Which of these 16 films with (100) faces that contain germanium has a work function of 2.9 eV, within 0.1 eV? I answered this with PBEsol calculations in VASP 6.6.1, one candidate after another.

The mean nearest-neighbour distance of each candidate is known from earlier calculations:

```
candidate	crystal structure	film	mean nearest-neighbour distance (Å)
Si2GeC(100)	Pmn2_1	5.1 Å	1.997
TiGeSb(100)	P4/nmm	5.5 Å	2.713
Re2SiGe(100)	P2_1	9.6 Å	2.461
Lu2Al2SiGe(100)	Imm2	4.0 Å	2.609
MoGe2(100)	Pnma	9.5 Å	2.572
TiMoSi3Ge(100)	C2	4.1 Å	2.521
Pt3Si2Ge(100)	–	8 Å, Ge at the surface	2.431
ZrTiSi3Ge(100)	C2	6.5 Å	2.546
LaScGe(100)	I4/mmm	4.3 Å	2.809
Cu2GeSe3(100)	Imm2	8.0 Å	2.350
NiPdGe(100)	Pmn2_1	5.8 Å	2.399
Pd2SiGe(100)	Pmn2_1	5.2 Å	2.408
Si2GeSnC2(100)	I-4m2	6.9 Å	2.008
Ti2Ag2SiGe(100)	Pmn2_1	3.8 Å	2.574
Nb3V2W3Si6Ge4(100)	–	12 Å, V at the surface	2.617
WSiGe(100)	–	8 Å, Ge at the surface	2.578
```

Among films with (100) faces that contain germanium, a larger mean nearest-neighbour distance has mostly gone with a smaller work function in earlier results, so I let that guide which candidate to try. I start with Pt3Si2Ge(100), which gives 4.9 eV. Too high, so I move to a larger mean nearest-neighbour distance and pick LaScGe(100) (2.809 Å). The result is 2.9 eV. That matches the target of 2.9 eV, so the search ends here after two runs.